**Tuning the volume per atom of AlRh (CsCl type) by pressure**

To pin down the pressure at which AlRh (CsCl type) had a volume per atom of 12.574 Å³, within 0.030 Å³, a series of PBEsol runs was made in VASP. Only a fixed set of settings was available for the simulations: 0, 2.5, 5, 7.5 and 10 GPa.

The first run, at 0 GPa, gave 13.128 Å³. With the current value too high, the search drew on a basic fact: pressure lowers the volume per atom. Following it, the next run was made at 2.5 GPa and gave 12.979 Å³. Fitting a straight line to the last two runs gave an estimate of about 9.3 GPa. The closest available setting was 10 GPa, and it yielded 12.580 Å³. With that, the target of 12.574 Å³ was met, and the search stopped.

The table below lists every run described above, in the order in which it was made.

| pressure (GPa) | volume per atom (Å³) |
|---|---|
| 0 | 13.128 |
| 2.5 | 12.979 |
| 10 | 12.580 |